For SnSb2Te4 (C2/m), the question is what share of Te replaced by Se gives a volume per atom of 30.451 Å³, within 0.200 Å³. Runs at different settings were calculated in VASP 6.6.1 with rev-vdW-DF2. It should be kept in mind that runs are possible only at 0, 8.3, 41.7 and 75 %.

The value at 0 %, the first setting tried, is 32.734 Å³. Since the first result was too high and it came from the setting at the very end of the range, the search had to move in the only direction left. This led to 8.3 %, which gave 32.283 Å³. From the last two runs, a straight line would reach the target near 42.0 %. Since the nearest available setting is 41.7 %, the next run uses it and gives 30.373 Å³. This result is close enough to the target of 30.451 Å³, and the search stops after three runs.